The question is at which strain along [111] under uniaxial stress the volume per atom of AlFe3 (Fm-3m) reaches 11.772 Å³, within 0.010 Å³. It is answered by calculations with MEAM in LAMMPS 22 Jul 2025. At settings other than -3.6, -2.4, -1.2 and 0 %, no runs could be done.

A first run is made at -3.6 %. It gives 11.681 Å³. The current result is too low, and stretching a crystal usually gives it more volume. This fixes the side on which the next setting is chosen. At -1.2 % the calculation gives 11.849 Å³. A straight line fitted through the two latest points meets the target near -2.3 %. The closest setting available, -2.4 %, yields 11.765 Å³. The deviation from the target is now within the tolerance, and the search is concluded.